On the biaxial strain in the (001) plane required for a prescribed volume per atom of BaNi2AsP (I4mm)

For BaNi2AsP (I4mm), the biaxial strain in the (001) plane is sought that yields a volume per atom of 19.271 Å³, with a tolerance of 0.010 Å³. Answers are obtained from PET-MAD-S 1.6 calculations carried out with UPET 0.3.1. The set of settings at which runs were possible comprises -0.5, 0, +0.5 and +1 % and no others.

The first run, at 0 %, gives 19.203 Å³. The value obtained so far is too low. Since stretching a crystal usually gives it more volume, the next run used +1 %, which gave 19.347 Å³.

A linear estimate based on the last two runs places the target near +0.47 %. The closest available setting is +0.5 %, which yields 19.276 Å³. At +0.5 %, the result of 19.276 Å³ satisfies the target of 19.271 Å³, concluding the search after three runs.